Matching a target density of states near the Fermi level within a set of films that contain thorium

Sequential PBEsol calculations in the unnamed code are used to identify, among 9 films that contain thorium, a crystal with a density of states near the Fermi level of 0.31 states/eV per atom within 0.04 states/eV per atom. Previously calculated mean nearest-neighbour distances for all candidates are as follows.

| candidate | crystal structure | film | mean nearest-neighbour distance (Å) |
|---|---|---|---|
| ThCu2Ge2(100) | I4/mmm | 8.3 Å | 2.53 |
| ThRh2Si2(100) | I4/mmm | 4.1 Å | 2.44 |
| ThB6(311) | Pm-3m | 4.9 Å | 1.82 |
| ThBiSe(001) | P4/nmm | 8.7 Å | 3.11 |
| ThRu2B2(001) | Fddd | 10.0 Å | 2.18 |
| Th2Al(101) | – | 11 Å, Th at the surface | 3.03 |
| ThAgPO(100) | P4/nmm | 5.9 Å | 2.39 |
| Th2Ag(101) | I4/mcm | 11.3 Å | 3.04 |
| ThLuAl6(11-20) | P-6m2 | 6.3 Å | 2.80 |

Candidates are ordered using a trend found earlier for films that contain thorium, in which a larger mean nearest-neighbour distance mostly goes with a higher density of states near the Fermi level.

1. The first calculation, for ThBiSe(001), yields 0.54 states/eV per atom.
2. This is above the target, so the next candidate has a smaller mean nearest-neighbour distance: ThLuAl6(11-20), with a mean nearest-neighbour distance of 2.80 Å. It gives 0.80 states/eV per atom.
3. For ThLuAl6(11-20), the deviation from the target increased against expectation. Mean nearest-neighbour distance alone does not determine the outcome. The next candidate, ThRu2B2(001), has a smaller mean nearest-neighbour distance of 2.18 Å, chosen because the last result was too high. Its result is 0.39 states/eV per atom.
4. Since the result is too high, the next candidate has a smaller mean nearest-neighbour distance. ThB6(311), with 1.82 Å, gives 0.33 states/eV per atom.

This crystal is therefore identified as the one sought, and no further candidates are examined.